## Strain along [010] under uniaxial stress as a control on the volume per atom of HfTiMo2C4 (C2/m)

We search for the strain along [010] under uniaxial stress that brings the volume per atom of HfTiMo2C4 (C2/m) to 10.726 Å³, with a tolerance of 0.009 Å³. Each run uses r2SCAN in VASP. The calculations can be set up for the following settings and no others: -3, -2, -1 and 0 %.

The search begins at 0 %, with a result of 10.785 Å³.

The value so far is too high. Since stretching a crystal usually gives it more volume, the next run uses -2 %. It gives 10.671 Å³.

The last two runs define a line that meets the target near -1.0 %. Running at -1 %, the nearest setting, gives 10.729 Å³.

The deviation from the target of 10.726 Å³ is within the tolerance, so no further runs are needed.